### Search among crystals of space group R3m for a crystal with a given band gap

Among 10 crystals of space group R3m, a crystal with a band gap of 0.33 eV, within 0.02 eV, was sought. Candidates were calculated one after another using rev-vdW-DF2 in Quantum ESPRESSO.

For each candidate, formation energy was available from earlier calculations and is shown here.

| candidate | formation energy (eV/atom) |
|---|---|
| GaGe2BiTe5 | −0.14 |
| SiSnP2 | 0.00 |
| Si3GePb2C4 | 0.45 |
| GeSnTeS | −0.32 |
| Ga2PBr | −0.34 |
| HfSi4Ge2C3 | 0.04 |
| Ga3In2As2N3 | −0.14 |
| Sb2TeSe2 | −0.22 |
| Ga2TeSe | −0.42 |
| SiPb6C3 | 0.69 |

The choice was guided by earlier results for crystals of space group R3m: in most of them, a higher formation energy came with a smaller band gap. For the first candidate, GeSnTeS, the calculated band gap was 0.37 eV. Being too high, the value called for a crystal with a higher formation energy. Sb2TeSe2, at −0.22 eV/atom, was chosen and gave 0.33 eV. With a result within the tolerance around the target of 0.33 eV, this crystal was taken as the match after two runs.